Our question concerns Y2CdSe4 (spinel): which pressure yields a volume per atom of 26.618 Å³ within 0.040 Å³? We proceed by running LDA calculations in VASP 6.6.1. Since calculations could be done at 0, 0.5, 1, 1.5 and 2 GPa only, the question must be answered among these values.

At 0 GPa, the starting point, the result is 27.245 Å³. The value so far is too high. Since pressure lowers the volume per atom, the next setting to try is 1 GPa, which gives 26.832 Å³. Fitting a straight line to the last two runs puts the target at about 1.52 GPa. We take 1.5 GPa, as close as we can get, and find 26.638 Å³. We have thus reached 26.618 Å³ within the tolerance, and the search finishes here.

Here, in the order they were made, are all the runs discussed above.

| pressure (GPa) | volume per atom (Å³) |
|---|---|
| 0 | 27.245 |
| 1 | 26.832 |
| 1.5 | 26.638 |